The task is to find which of 11 crystals of space group P-3m1 has an effective hole mass of 0.28 mₑ, within 0.02 mₑ. We calculate the effective hole mass for one candidate at a time with PBEsol in VASP. We start from the band gap of each candidate, which earlier calculations provide. The table shows the values.

| candidate | band gap (eV) |
|---|---|
| LiSbTe2 | 0.5 |
| LuScO3 | 3.7 |
| Ca2PF | 0.4 |
| NaIrS2 | 1.0 |
| CaZn2As2 | 0.4 |
| Sr2HfSnS6 | 0.5 |
| LiIrS2 | 1.1 |
| Y2Ge2Te5 | 0.9 |
| Zr2SN2 | 0.5 |
| Ca3Sb2 | 0.3 |
| SrAl2C2 | 0.4 |

The choice is guided by what earlier results show for crystals of space group P-3m1: where the band gap is larger, the effective hole mass is mostly larger as well.

We start with Sr2HfSnS6, which gives 0.59 mₑ. That is too high, so we move to a crystal with a smaller band gap: Ca3Sb2, at 0.3 eV. It gives 0.26 mₑ. That matches the target within the tolerance, and the search ends with this crystal.